I have 12 crystals of space group F-43m to choose from and want one with a density of 8.25 g/cm³, within 0.40 g/cm³. The density is calculated with MACE-MPA-0 in MACE 0.3.16, candidate by candidate. I do not need to calculate the mean atomic mass. It is known for all candidates and listed here.

| candidate | mean atomic mass (u) |
|---|---|
| SrZrTiSnO6 | 44 |
| Cr4AlAuS8 | 49 |
| BaNaCeBiO6 | 61 |
| SiSnS4 | 46 |
| TiNbCo4 | 63 |
| MnGa4FeO8 | 37 |
| TaVRuW | 129 |
| CaLaMg4 | 46 |
| Li5PO | 12 |
| MgAl4CdS8 | 36 |
| YTaMo4 | 109 |
| CuAgPtSn | 121 |

Earlier results for crystals of space group F-43m show that those with a higher mean atomic mass mostly have a higher density. I use this to guide my choice.

My first calculation is for Cr4AlAuS8, and it gives 4.42 g/cm³. Too low, so the next candidate should have a higher mean atomic mass. I pick TiNbCo4, with 63 u, which gives 8.23 g/cm³. This is the crystal I was looking for, so the search ends here.